Finding the pressure that gives Zn3HgS4 (Pm) a chosen band gap

The aim is to find the pressure at which the band gap of Zn3HgS4 (Pm) reaches 1.206 eV, within 0.009 eV. Calculations with PBEsol in GPAW answer this. Runs could be carried out at 0, 1.5, 3, 4.5 and 6 GPa and at no other setting.

A first calculation is made at 0 GPa. It yields 1.110 eV. The first run was made at an extreme setting. Its result was too low. This left only the settings on one side as candidates. The next choice was 1.5 GPa, which gave 1.161 eV. The last two runs suggest, by a linear estimate, a setting of about 2.8 GPa. The closest available one is 3 GPa. It gives 1.208 eV. This result lies within the tolerance, so the search ends here.